We search for the biaxial strain in the (100) plane that gives Si5Ge3 (Cm) a density of 3.25 g/cm³ within 0.01 g/cm³. The density is calculated with r2SCAN in VASP 6.6.1. Only the settings -1.5, 0, +1.5 and +3 % are available for calculation.

The first run, at 0 %, gives 3.39 g/cm³. The last result was too high. The relevant physical fact is that stretching a crystal usually lowers its density. Accordingly, +3 % was chosen next. This run gave 3.25 g/cm³. The target is met within the tolerance. The search ends with this run.